## Finding the pressure at which InNiAg2 (P3m1) has the Fermi velocity we want

Here is the question. At which pressure does the Fermi velocity of InNiAg2 (P3m1) reach 5.538 ×10⁵ m/s, within 0.007 ×10⁵ m/s? We answer it with PBEsol calculations in VASP. There are runs at 0, 2, 4, 6 and 8 GPa. Those are the only settings we can use.

At 0 GPa, the first run gives 5.470 ×10⁵ m/s. At the extreme setting used first, the computed value is too low. The remaining settings lie on a single side, and 2 GPa is taken next. It gives 5.506 ×10⁵ m/s. From a straight line through the last two runs, the target sits at roughly 3.8 GPa. Running at 4 GPa, the closest option, gives 5.542 ×10⁵ m/s. This is close enough to 5.538 ×10⁵ m/s. We are done, after three runs.